The aim here is a volume per atom of 10.107 Å³ for WMo5N6 (C2/m), to within 0.006 Å³, by adjusting the strain along [001] under uniaxial stress. Each trial is a calculation with PET-MAD-S 1.6 in UPET 0.3.1. Only the following settings can be computed: 0, +1, +2 and +3 %.

We begin at 0 %, which gives 9.986 Å³. The value so far is too low. Since stretching a crystal usually gives it more volume, the next setting to try is +2 %, on the side this points to. It gives 10.058 Å³. A straight line through the last two runs reaches the target at about +3.4 %. The nearest available setting is +3 %, which gives 10.106 Å³. This is close enough to the target of 10.107 Å³, so the search stops after three runs.

For reference, all the runs mentioned so far are collected here in the order they were made.

\begin{tabular}{lr}
\hline
strain (\%) & volume per atom (Å³) \\
\hline
0 & 9.986 \\
2 & 10.058 \\
3 & 10.106 \\
\hline
\end{tabular}